## AgSbSe2 (P3m1): band gap as controlled by pressure

Target: a band gap of 0.211 eV ± 0.009 eV for AgSbSe2 (P3m1). The setting varied is pressure, and each run is a PBEsol calculation in Quantum ESPRESSO 7.5. The available settings are limited to 0, 2, 4 and 6 GPa.

Run 1 is at 0 GPa and gives 0.457 eV. The first run used a setting at one end of the available range, and its value was too high. Only settings on one side therefore remain, and the next is 2 GPa, which gives 0.319 eV. The last two runs, joined by a straight line, point to about 3.6 GPa. Taking the nearest available setting, 4 GPa, gives 0.232 eV.

The direction was correct but the step too short. A run at 6 GPa returns 0.209 eV. As this is close enough to the target of 0.211 eV, no further runs were needed. Between the runs, an interpolated estimate for exactly 0.211 eV is 5.83 GPa.

The following table sets out each of these runs in turn, from first to last.

| pressure (GPa) | band gap (eV) |
|---|---|
| 0 | 0.457 |
| 2 | 0.319 |
| 4 | 0.232 |
| 6 | 0.209 |